We search 13 aluminium-doped crystals that contain selenium for one with a change in volume per atom of −2.7 %, give or take 0.2 %, running PBE in GPAW for one candidate at a time. The distances to the site's neighbours of the candidates come from earlier calculations and are listed below.

| candidate | crystal structure | defect | mean distance to neighbours (Å) |
|---|---|---|---|
| Cu2HgSiSe4 | I-4 | Al-doped, cell of 32 atoms | 2.4296 |
| CdSe | wurtzite | Al-doped, cell of 36 atoms | 2.4696 |
| ZnBeSe2 | I-42d | Al-doped, cell of 32 atoms | 2.5095 |
| ZnCd3Te2Se2 | P3m1 | Al-doped, cell of 32 atoms | 2.6671 |
| SnSe2 | I4_1/amd | Al-doped, cell of 24 atoms | 2.6103 |
| ZnBeTeSe | P3m1 | Al-doped, cell of 36 atoms | 2.5996 |
| ScSnSe2I | I-4m2 | Al-doped, cell of 25 atoms | 2.7801 |
| ZnSe | zinc blende | Al-doped, cell of 32 atoms | 2.4576 |
| Zn5Te3Se2 | R3m | Al-doped, cell of 30 atoms | 2.6786 |
| Zn6SeS5 | P3m1 | Al-doped, cell of 36 atoms | 2.3168 |
| SnPb5Se6 | P2/m | Al-doped, cell of 24 atoms | 2.6851 |
| Cd3SeS2 | P3m1 | Al-doped, cell of 36 atoms | 2.4438 |
| ZnCdSeS | R3m | Al-doped, cell of 28 atoms | 2.3846 |

Earlier results for aluminium-doped crystals that contain selenium show that those with a larger distance to the site's neighbours mostly have a smaller change in volume per atom. This guides the choice of candidates.

First candidate: Al-doped ZnBeSe2. Its change in volume per atom comes out at 0.7 %. That is too high, so we move to a crystal with a larger distance to the site's neighbours: Al-doped ScSnSe2I, at 2.7801 Å. It gives −3.6 %. From the last two results, a straight line places the target at a distance to the site's neighbours of about 2.7235 Å. Al-doped SnPb5Se6, with 2.6851 Å, lies closest and yields −2.7 %. That settles it. This crystal is the one sought, found after three runs.